The question is which of 10 crystals that contain manganese has a net spin moment per atom of 1.23 μB, within 0.05 μB. I calculated the net spin moment per atom for one candidate at a time, with PBEsol+SOC in VASP. I took structures that had already been relaxed with r2SCAN.

Earlier calculations give the density of states near the Fermi level of each candidate. Here they are:

```json
[
  {"candidate": "MnFe7 (Fm-3m)", "DOS within 0.2 eV of the Fermi level (states/eV per atom)": 1.3},
  {"candidate": "MnCo5Ni2 (I4/mmm)", "DOS within 0.2 eV of the Fermi level (states/eV per atom)": 1.2},
  {"candidate": "MnCo5Pt2 (I4/mmm)", "DOS within 0.2 eV of the Fermi level (states/eV per atom)": 1.2},
  {"candidate": "MnRhSb (half-Heusler)", "DOS within 0.2 eV of the Fermi level (states/eV per atom)": 0.7},
  {"candidate": "MnCuAgSnSe4 (I-4)", "DOS within 0.2 eV of the Fermi level (states/eV per atom)": 0.1},
  {"candidate": "Sr2MnO3 (Immm)", "DOS within 0.2 eV of the Fermi level (states/eV per atom)": 0.2},
  {"candidate": "MnPdO2 (R-3m)", "DOS within 0.2 eV of the Fermi level (states/eV per atom)": 0.6},
  {"candidate": "MnRu (Imma)", "DOS within 0.2 eV of the Fermi level (states/eV per atom)": 1.0},
  {"candidate": "Mn3Ge (Cu3Au type)", "DOS within 0.2 eV of the Fermi level (states/eV per atom)": 1.2},
  {"candidate": "MnCo5Pd2 (I4/mmm)", "DOS within 0.2 eV of the Fermi level (states/eV per atom)": 1.1}
]
```

I went by a trend seen in earlier results for crystals that contain manganese. Those with a higher density of states near the Fermi level mostly have a larger net spin moment per atom.

1. I started with Sr2MnO3, which gives 0.57 μB.
2. Too low, so I picked MnRhSb, whose density of states near the Fermi level is higher at 0.7 states/eV per atom. Its result is 1.12 μB.
3. The value is too low. Next came MnRu, with a higher density of states near the Fermi level of 1.0 states/eV per atom. That gives 1.64 μB.

The short answer is that the search found nothing. In total it took three runs. Based on what we computed and on the search rule, the density of states near the Fermi level we need lies between 0.7 states/eV per atom and 1.0 states/eV per atom. I went through the candidates we had not tried yet. None of them has a density of states near the Fermi level in that range. The best we got was 1.12 μB, for MnRhSb.